Among 13 crystals that contain oxygen, we looked for a crystal with a Debye temperature of 745 K, within 20 K. Each candidate was calculated separately with r2SCAN+D3(BJ) in the unnamed code. The table below gives the mean atomic mass of every candidate, which was known beforehand.

| candidate | structure | mean atomic mass (u) |
|---|---|---|
| ScGaAu2O4 | P-3m1 | 72 |
| NaNbO3 | R-3 | 33 |
| ScInCu2O4 | P-3m1 | 44 |
| Ba2TiSiO6 | Fm-3m | 45 |
| Mg2HfSiO6 | R3 | 35 |
| TiCd2SiO6 | Fm-3m | 40 |
| MgTiO3 | R-3 | 24 |
| MgGeO3 | R-3 | 29 |
| NaTaO3 | R-3 | 50 |
| ScZnGaO4 | Imma | 35 |
| ZrGeO4 | Cmmm | 38 |
| SiGeSn2O8 | P2/m | 39 |
| LuInCu2O4 | P-3m1 | 60 |

We used a trend seen in earlier results for crystals that contain oxygen: a higher mean atomic mass mostly went with a lower Debye temperature.

1. The calculation for the first candidate, ScGaAu2O4, gave 333 K.
2. Since the value was too low, the next candidate had a lower mean atomic mass. This was SiGeSn2O8, with a mean atomic mass of 39 u, and it gave 691 K.
3. The result was below the target, and we moved to a lower mean atomic mass with Mg2HfSiO6 (35 u), which gave 646 K.
4. Against expectation from the rule of thumb, the value for Mg2HfSiO6 moved away from the target, so other factors besides mean atomic mass played a part. The search was continued. Since the value was too low, the next candidate had a lower mean atomic mass. This was MgGeO3, with a mean atomic mass of 29 u, and it gave 732 K.

This was the crystal we had been looking for, and the search ended there.